Screening crystals of space group P4/mmm by elastic constant C33

The task is to identify which of 12 crystals of space group P4/mmm has an elastic constant C33 within 20.0 GPa of 332.9 GPa, calculating the elastic constant C33 with PET-MAD-S 1.6 in UPET for one candidate at a time.

For each candidate, the volume per atom is known from earlier calculations:

| candidate | volume per atom (Å³) |
|---|---|
| InPt6As | 15.8 |
| ZrMoC2 | 11.5 |
| AgIr2W | 15.4 |
| TiNbSi2 | 16.5 |
| ZrTaCN | 11.7 |
| Ba2ZrHfO6 | 14.7 |
| TaRuCN | 10.4 |
| TiVZn6 | 14.0 |
| YSc2N3 | 12.5 |
| HgGeTeS | 24.7 |
| LaSc2S4Cl | 28.9 |
| NbMoC2 | 10.9 |

Earlier results show a trend for crystals of space group P4/mmm. Those whose volume per atom is larger mostly have a lower elastic constant C33, and this guides the selection.

First, ZrMoC2 is calculated. Its elastic constant C33 is 542.7 GPa. To bring the value down, TiNbSi2 is chosen for its larger volume per atom of 16.5 Å³. It yields 336.6 GPa. The search therefore ends: this is the crystal sought.